Screening crystals that contain gallium by volume per atom

We search 11 crystals that contain gallium for a volume per atom of 12.73 Å³, within 0.70 Å³, using LAK calculations in VASP 6.6.1, one candidate after another.

The following table gives the mean atomic mass, which is known in advance for all candidates:

```
candidate,structure,mean atomic mass (u)
GaAs,zinc blende,72.32
Sc2Ga2InN5,R-3m,41.42
GaInAsN,Pm,68.37
GaAlN2,P3m1,31.18
ScGa3,Cu3Au type,63.53
GaB2PN2,P3m1,25.06
GaAl3N4,P3m1,25.84
Al2GaB3Sb6,P3m1,73.89
Ga4Sb3P,P-43m,84.39
Al3Ga2Sb3As2,R3m,73.55
Y2Sc2GaN5,I4/mmm,40.75
```

In earlier results for crystals that contain gallium, crystals with a higher mean atomic mass mostly show a larger volume per atom. That is the rule used here to select candidates.

1. First, Al3Ga2Sb3As2 is calculated, giving 27.85 Å³.
2. The result is too high, so the search moves to a lower mean atomic mass. For GaAl3N4, with 25.84 u, the value is 10.80 Å³.
3. From a linear estimate based on the last two results, the target lies near a mean atomic mass of 31.24 u. We take GaAlN2 (31.18 u) and get 11.14 Å³.
4. That is too low, so the next candidate should have a higher mean atomic mass: Y2Sc2GaN5, with 40.75 u. It gives 12.89 Å³.

This crystal matches the target of 12.73 Å³ within the tolerance, so it is the one we were looking for.